The aim here is to find the pressure for which Ti2NbMoN4 (P4/mmm) has a lattice parameter c of 8.6095 Å, within 0.0050 Å, using PET-OMat-S calculations in UPET 0.3.1. Runs are limited to 0, 2, 4, 6 and 8 GPa, and no intermediate settings are available.

At 0 GPa, the starting point, the result is 8.6581 Å. So far the value is too high. It is known that pressure usually shortens the lattice parameters. The search therefore moves to 4 GPa, which gives 8.6083 Å. The result is within the tolerance of the target value, so no further runs are needed. From an interpolation between the runs, exactly 8.6095 Å would lie near 3.90 GPa.